### Films that contain sulfur: selection by ionisation energy

This search covers 10 films that contain sulfur. The target is an ionisation energy of 5.753 eV, within 0.060 eV, calculated with r2SCAN in the unnamed code for one candidate at a time. Values of band gap from prior calculations are available for all candidates:

```
candidate        crystal structure    film  band gap (eV)
TaAgS3(110)                   Cmcm  13.0 Å           0.26
Zn2SeS(11-20)                 P3m1   9.7 Å           2.73
BaTiS4(001)                   C2/c   8.3 Å           1.60
Cu2SiS3(110)                Cmc2_1  16.3 Å           1.38
AgSbS(100)                    Pnma  18.5 Å           0.43
MgZnSeS(11-20)                P3m1   6.0 Å           3.27
Cd4TeS3(11-20)                R-3m   7.8 Å           0.62
PbS(001)                 rock salt  14.8 Å           1.08
Na2In3AgS6(010)               C2/m  17.0 Å           1.63
GaInS3(11-20)                  R3c   6.4 Å           1.61
```

The choice is guided by earlier results for films that contain sulfur: in these, a larger band gap mostly accompanies a higher ionisation energy.

For the first candidate, MgZnSeS(11-20), the ionisation energy is found to be 6.325 eV. The value lies above the target. The next candidate has a smaller band gap: Zn2SeS(11-20), at 2.73 eV, which gives 6.124 eV. A linear estimate places the target at a band gap of about 1.73 eV. Among the remaining candidates, Na2In3AgS6(010) is nearest with 1.63 eV, and its result is 5.172 eV. The search ends here without a match. On the results so far and the rule guiding the search, the sought crystal should have a band gap between 1.63 eV and 2.73 eV, but none of the untried candidates falls in that range. The nearest result was that of Zn2SeS(11-20), at 6.124 eV.